The task: find the biaxial strain in the (001) plane at which Al6GaSb7 (I-4m2) has a minimum direct gap of 0.834 eV, within 0.009 eV. We calculate with PBE in CP2K. The calculations start from crystal structures that PBEsol has already relaxed. Here the calculation accepts only a few settings, namely -0.5, 0, +0.5 and +1 %.

We begin at 0 %, which gives 0.986 eV. The value lies above the target. A single run gives no direction, so we add a second run at −0.5 %, which gives 1.022 eV. The change goes the wrong way. On the other side, at +1 %, we find 0.838 eV. The run at +1 % yields 0.838 eV and so meets the target of 0.834 eV.